Maximum atomic spin moment of MnPSe3 (R-3) as a function of pressure

Task: find the pressure that brings the maximum atomic spin moment of MnPSe3 (R-3) to 3.889 μB (tolerance 0.020 μB). Method: LDA, program: GPAW 26.7.0 with local orbitals. The structures used here are those relaxed with rev-vdW-DF2. Admissible settings: 0, 2, 4 and 8 GPa. No intermediate values can be computed.

The first run, at 8 GPa, gives 3.713 μB. The first run, made at the end of the available range, gave too low a value. This leaves the settings on one side only. Of these, 2 GPa is next, and it yields 3.967 μB.

Fitting a straight line to the last two runs gives roughly 3.8 GPa. The closest setting is 4 GPa, where the value is 3.902 μB. With 3.902 μB at 4 GPa, the condition is fulfilled after three runs.